The aim is to find, among 10 iridium-doped crystals, one with a substitution energy of 7.7 eV (tolerance 0.3 eV). Candidates are calculated one by one using r2SCAN in VASP.

For each candidate, the distance to the site's neighbours is already known from earlier calculations and is given here.

```json
[
  {"candidate": "AlN", "crystal structure": "wurtzite", "defect": "Ir-doped, cell of 48 atoms", "mean distance to neighbours (Å)": 2.090},
  {"candidate": "Al3NiPt", "crystal structure": "P3m1", "defect": "Ir-doped, cell of 30 atoms", "mean distance to neighbours (Å)": 2.608},
  {"candidate": "TaInO4", "crystal structure": "P2/c", "defect": "Ir-doped, cell of 24 atoms", "mean distance to neighbours (Å)": 1.986},
  {"candidate": "InCuSe2", "crystal structure": "I-42d", "defect": "Ir-doped, cell of 32 atoms", "mean distance to neighbours (Å)": 2.419},
  {"candidate": "TaCo2", "crystal structure": "cubic Laves", "defect": "Ir-doped, cell of 24 atoms", "mean distance to neighbours (Å)": 2.473},
  {"candidate": "MgRh2O4", "crystal structure": "spinel", "defect": "Ir-doped, cell of 28 atoms", "mean distance to neighbours (Å)": 2.077},
  {"candidate": "CuAg", "crystal structure": "R-3m", "defect": "Ir-doped, cell of 32 atoms", "mean distance to neighbours (Å)": 2.745},
  {"candidate": "TaNbRu6", "crystal structure": "P4/mmm", "defect": "Ir-doped, cell of 32 atoms", "mean distance to neighbours (Å)": 2.747},
  {"candidate": "AlPt", "crystal structure": "P2_13", "defect": "Ir-doped, cell of 32 atoms", "mean distance to neighbours (Å)": 2.583},
  {"candidate": "Al3Ru4Mo", "crystal structure": "I4/mmm", "defect": "Ir-doped, cell of 32 atoms", "mean distance to neighbours (Å)": 2.628}
]
```

Earlier work on iridium-doped crystals suggests that their distances to the site's neighbours and substitution energies mostly move in opposite directions, a larger distance to the site's neighbours going with a lower substitution energy. That guided the selection here.

Starting with Ir-doped CuAg, the calculated substitution energy is 0.5 eV. Too low. Moving to a smaller distance to the site's neighbours, the search takes Ir-doped AlN, at 2.090 Å, which returns 7.8 eV. This crystal is therefore the one sought, and the search ends here.